The goal is a mean nearest-neighbour distance of 2.6201 Å for Cd4TeSe2S (Pmm2), within 0.0006 Å. We change the strain along [010] under uniaxial stress and calculate the mean nearest-neighbour distance with PET-OMAD-S, using UPET. You can run the calculation at -2, -1, 0, +1 and +2 %, but at no other setting.

The first run is at -2 %. It gives 2.6189 Å. The value so far is too low. Since stretching a crystal usually moves its atoms apart, we move to 0 %. It gives 2.6242 Å. Between -2 % and 0 % the target must be crossed. So the next run is at -1 %. This gives 2.6218 Å. The target 2.6201 Å lies between the results for -2 % and -1 %. These two settings are neighbours. Neither result is within the tolerance. The closest is -2 %, with 2.6189 Å. A straight line between the two results reaches the target at about -1.6 %.